The target is an in-plane stress of 2.6 GPa for SiGeSnN4 (Pm), within 0.6 GPa. The setting to vary is the biaxial strain in the (001) plane. Each run uses PBE in VASP. We can run the calculation at -2, -1, +1 and +2 % only.

Start at -1 %. The result is -2.9 GPa.

The current value is too low. Physics tells us that more stretching needs more tensile stress. This points to +1 %, which gives 2.7 GPa. This meets the target 2.6 GPa. No further runs are needed.